Using rev-vdW-DF2 in VASP, I searched 11 crystals that contain scandium for a minimum direct gap of 0.904 eV, within 0.070 eV, one calculation at a time. I started from earlier calculations, which provide the mean nearest-neighbour distance of every candidate, as listed below.

```
candidate           mean nearest-neighbour distance (Å)
ScAlB2N4 (P3m1)                                   1.724
Sc4Te5Se (Cm)                                     2.799
Sc3GaN4 (Pmmm)                                    2.202
ScSbTe2Se (R3m)                                   2.881
Sc4Te3S3 (Cm)                                     2.686
Sc2GeSb2S7 (P-3m1)                                2.634
Sc2SeO2 (I4/mmm)                                  2.285
ScInSe3 (P3m1)                                    2.616
ScSbTeSe2 (P2/m)                                  2.763
ScAlBN3 (P3m1)                                    1.805
ScTaSn2O6 (Pmm2)                                  2.016
```

To pick the next candidate, I leaned on a pattern seen in earlier results for crystals that contain scandium: where the mean nearest-neighbour distance is larger, the minimum direct gap is mostly smaller.

I began with Sc2GeSb2S7 and got 0.763 eV. Falling short of the target, I turned to a crystal with a smaller mean nearest-neighbour distance, Sc2SeO2 at 2.285 Å. It gives 1.990 eV. By a straight line through the last two points, the target should lie at a mean nearest-neighbour distance near 2.594 Å. I chose ScInSe3 (2.616 Å) and got 0.847 eV. With this, the search is over: this crystal is the one I was after.